At which biaxial strain in the (001) plane does the band gap of ZrHf2TiO8 (P-42m) reach 3.678 eV, within 0.003 eV? Calculations with LDA+U in SIESTA answer this. A relaxation with PBEsol preceded these calculations and fixed the structures. Calculations are available only at the following settings: -1.5, -0.75, 0, +0.75 and +1.5 %.

The search begins at +0.75 %, with a result of 3.651 eV.

This is too low, and one run does not show which way to go. A second run at -0.75 % gives 3.686 eV.

The target lies between the results at -0.75 % and +0.75 %, so 0 % comes next. It gives 3.679 eV.

This lies within the tolerance of the target, so the search ends after three runs.

An interpolation between the runs gives about +0.027 % for exactly 3.678 eV.